Pressure as a means of setting the mean nearest-neighbour distance of InTe (rock salt)

For InTe (rock salt), the question is which pressure brings the mean nearest-neighbour distance to 3.033 Å, within 0.002 Å. This is answered by calculations with PBEsol in GPAW 26.7.0. Runs are limited to 0, 0.5, 1 and 2 GPa, and no intermediate settings are available.

We begin at 0 GPa, which gives 3.070 Å. Physically, pressure usually brings the atoms closer together. As the value so far is too high, the next run was made with 1 GPa, which yields 3.051 Å.

From the last two runs, a linear estimate puts the target at roughly 1.95 GPa. The run at 2 GPa, the nearest available setting, gives 3.033 Å. The target value is thus reached within the tolerance, and the search ends at this point.